For SiO2 (P3_121), I searched for the biaxial strain in the (0001) plane that gives a density of 2.406 g/cm³, within 0.007 g/cm³. The runs used PBE in VASP. I can only run it at -1.5, -0.75, 0, +0.75 and +1.5 %.

Starting at 0 %, I got 2.477 g/cm³. Right now the value is too high. Since stretching a crystal usually lowers its density, I moved to +1.5 %. The value there is 2.410 g/cm³. That is close enough to the target of 2.406 g/cm³, and I stopped there.